## Finding a wanted density among crystals that contain chromium

The aim is to find which of 10 crystals that contain chromium has a density of 6.5 g/cm³, within 0.2 g/cm³. The density is calculated with r2SCAN in VASP 6.6.1, one candidate at a time.

The mean atomic mass of each candidate is already known and is listed in the table below.

```
candidate	mean atomic mass (u)
Nb2CrCo3 (P6_3/mmc)	69
Cs2CrF6 (Fm-3m)	48
ScCr2 (P6_3/mmc)	50
ZrCrN2 (P4/mmm)	43
Ti6CrAlC4 (P-6m2)	35
CrMoN2 (P6_3/mmc)	44
CrW (CsCl type)	118
TaCrAlC (P-3m1)	68
Cr2AlGe (P6_3/mmc)	51
Zr2CrMo5N8 (P2/m)	52
```

The choice is guided by earlier results for crystals that contain chromium, in which a higher mean atomic mass was mostly accompanied by a higher density. The first candidate is ScCr2, whose density comes out as 5.6 g/cm³. Because the last result is too low, the search moves to a crystal with a higher mean atomic mass, namely Zr2CrMo5N8 (52 u). The result is 8.3 g/cm³. Because the last result is too high, the search moves to a crystal with a lower mean atomic mass, namely Cr2AlGe (51 u). The result is 6.5 g/cm³. This crystal meets the target of 6.5 g/cm³ within the tolerance, and the search ends after three runs.